Using MACE at the MACE-MPA-0 level, we looked for a crystal among 11 crystals of space group P6_3mc whose elastic constant C13 is 94 GPa, within 4 GPa, one calculation at a time. For each candidate, the mean nearest-neighbour distance from earlier calculations is as follows:

```
candidate	mean nearest-neighbour distance (Å)
MgZnSe2	2.520
BaIn2SbP	2.912
VAlC2	1.914
Zn2HgS3	2.390
AlInCO	2.008
CaIn2SbP	2.825
MgZn2O3	1.997
LuPdGe	2.690
Li6MgO4	1.925
MgHgTe2	2.838
VGaC2	1.919
```

The choice is guided by earlier results for crystals of space group P6_3mc: in these, a larger mean nearest-neighbour distance usually comes with a lower elastic constant C13.

The first candidate is VAlC2, with an elastic constant C13 of 115 GPa. The result is above the target, so we moved to AlInCO, whose mean nearest-neighbour distance is larger at 2.008 Å. It gives 94 GPa. This crystal matches the target of 94 GPa, and the search stops.